Which biaxial strain in the (001) plane brings the volume per atom of ScInGeSe4 (I-4m2) to 24.61 Å³, give or take 0.06 Å³? Runs with PET-MAD-S 1.6 in UPET 0.3.1 settle it. The available runs cover 0, +1, +2 and +3 % and nothing in between.

Starting from +2 %, the calculation gives 24.99 Å³. The value so far is too high. Since stretching a crystal usually gives it more volume, the next setting to try is +1 %, which gives 24.60 Å³. This result falls inside the tolerance, and the search stops here.